The volume per atom of AlGa2SbAs2 (P3m1) is to be brought to 24.72 Å³, within 0.02 Å³, by choosing the strain along [11-20] under uniaxial stress. Calculations use PET-OMat-S+D3(BJ) in UPET. Only the settings -3, -2, -1 and 0 % are available for calculation.

At −3 %, the first run yields 24.59 Å³.

The search has so far given a value that is too low. We used the fact that stretching a crystal usually gives it more volume to choose the next setting. That setting is −2 %. The result is 24.73 Å³.

The deviation from 24.72 Å³ is within the tolerance. In total, the search took two runs.

An interpolation between the runs gives about −2.07 % for exactly 24.72 Å³.